At which strain along [001] under uniaxial stress does the minimum direct gap of Nb2O5 (C2/m) reach 4.38 eV, within 0.01 eV? Calculations with HSE06 in the unnamed plane-wave code are used to find out. Runs can be performed at -3, -2, -1 and 0 % and at no other settings.

The first run, at 0 %, gives 4.54 eV. A value too high at the extreme setting leaves settings on one side only. Of these, -1 % comes next. Its result is 4.49 eV. By a linear estimate from the two most recent runs, the target lies at about -3.2 %. At -3 %, the nearest available setting, the result is 4.37 eV. The target was 4.38 eV. This result is within the tolerance, so no further run is needed.

The runs described above are listed below in the order in which they were made.

```
strain (%)  minimum direct gap (eV)
0                              4.54
-1                             4.49
-3                             4.37
```